### Setting biaxial strain in the (0001) plane for a target static permittivity in AlInS3 (R3c)

This entry seeks the biaxial strain in the (0001) plane at which AlInS3 (R3c) has a static permittivity of 19.5. A deviation of 0.1 is accepted. The runs use PBEsol in Quantum ESPRESSO. Only the settings -1, 0, +1 and +2 % are available for runs.

At 0 % the result is 18.1.

This is too low. One run does not show which way to go. A second run at +2 % gives 19.5. The result matches the target of 19.5 within the tolerance. The search stops after two runs.